Target: density of AlGaCO (P3m1) equal to 4.72 g/cm³ (tolerance 0.03 g/cm³). Varied: pressure. Method: PBEsol, VASP. The data set contains runs at 0, 5, 10, 15 and 20 GPa and at no other settings.

The first run, at 0 GPa, gives 4.33 g/cm³. Value so far: too low. Physically, pressure raises the density. The search therefore moves to 10 GPa, with the result 4.60 g/cm³. Fitting a straight line to the last two results puts the target near 14.4 GPa. The run at 15 GPa, the closest available setting, gives 4.72 g/cm³. The result matches 4.72 g/cm³ within the tolerance. The search ends after three runs.